## Setting the biaxial strain in the (001) plane to reach a chosen density in HfNb2MoN4 (P2/m)

The task is to set the biaxial strain in the (001) plane so that the density of HfNb2MoN4 (P2/m) is 9.612 g/cm³, give or take 0.020 g/cm³. We use MACE-MPA-0 calculations in MACE. Only the following settings are possible for the runs: 0, +1, +2 and +3 %.

We start at 0 %. The result is 9.726 g/cm³. It is known that stretching a crystal usually lowers its density. The current value is too high, so the next setting was +1 %. This run gave 9.604 g/cm³. This result is within the tolerance. The search took two runs in total.